We search for the biaxial strain in the (110) plane that brings the in-plane stress of ZnHgSiSe2S2 (P-4) to 2.5 GPa ± 0.3 GPa, using PBEsol in GPAW. The accessible settings are limited to -3, -1.5, +1.5 and +3 %.

At -1.5 %, the first calculation yields -1.4 GPa. Because more stretching needs more tensile stress, a value that is too low points to +3 % as the next setting. That run gives 2.4 GPa. With the result this close to 2.5 GPa, within the tolerance, no further runs are needed. The search took two runs.